**Volume per atom of K2SnCl6 (Fm-3m) as a function of biaxial strain in the (001) plane**

For K2SnCl6 (Fm-3m), the biaxial strain in the (001) plane is to be found at which the volume per atom equals 27.889 Å³ to within 0.050 Å³. The question is answered by calculations with r2SCAN, using GPAW 26.7.0. No settings other than -2, -1, 0, +1 and +2 % were considered in the calculations.

At 0 %, the first run yields 27.613 Å³.

The next run used +1 %, which gave 27.873 Å³. This setting was chosen on the side indicated by physics, since stretching a crystal usually gives it more volume and the preceding value was too low.

This value lies within the tolerance, so the search was concluded after two runs.